**Adjusting biaxial strain in the (001) plane to bring Ba2TiSnO6 (Fm-3m) to a target maximum zone-centre phonon frequency without LO shift**

Target for Ba2TiSnO6 (Fm-3m): a maximum zone-centre phonon frequency without LO shift of 779.5 cm⁻¹, within 3.0 cm⁻¹. I vary the biaxial strain in the (001) plane and calculate each setting with rigid-ion Morse in LAMMPS. The settings available to me are -2, -1, 0, +1 and +2 %, and no others.

At 0 % the first run gives 797.4 cm⁻¹. That is too high, and one run does not tell me which way to move, so I try −2 % next. It gives 832.7 cm⁻¹. The linear estimate from the last two runs is about +1.0 %. Nearest setting available: +1 %. Result: 785.9 cm⁻¹. Closer, but not there yet. I go on to +2 %, which gives 778.8 cm⁻¹. This is close enough to 779.5 cm⁻¹, and the search ends.